Using HSE06 in Quantum ESPRESSO, I calculate the minimum direct gap of one candidate at a time until one of 14 crystals that contain phosphorus reaches 1.644 eV, within 0.200 eV. For the structures themselves I relied on a prior relaxation with PBEsol. The following list shows the mean atomic mass of all candidates, which is available before the search begins.

| candidate | mean atomic mass (u) |
|---|---|
| Al2PN (R3m) | 24.74 |
| Sr2PH (P3m1) | 51.81 |
| KPCO (R3m) | 24.52 |
| BP (zinc blende) | 20.89 |
| ZrPCl (P-4m2) | 52.55 |
| Li3PO4 (Pmn2_1) | 14.47 |
| BP (wurtzite) | 20.89 |
| CaCd2P2 (P-3m1) | 65.37 |
| AlBP2 (R3m) | 24.93 |
| LiZnPS4 (I-4) | 33.08 |
| LiZnP (half-Heusler) | 34.43 |
| ScPO4 (I4_1/amd) | 23.32 |
| Ta2NbPO10 (Cm) | 46.13 |
| AlP (zinc blende) | 28.98 |

Earlier results on crystals that contain phosphorus link a higher mean atomic mass to a smaller minimum direct gap in most cases, and I rely on that when picking candidates.

The first candidate is Li3PO4. Its minimum direct gap comes out as 7.959 eV.

That is too high, so I turn to a crystal with a higher mean atomic mass: CaCd2P2, whose mean atomic mass is 65.37 u. It gives 1.658 eV.

This is the crystal I was looking for, so the search ends here.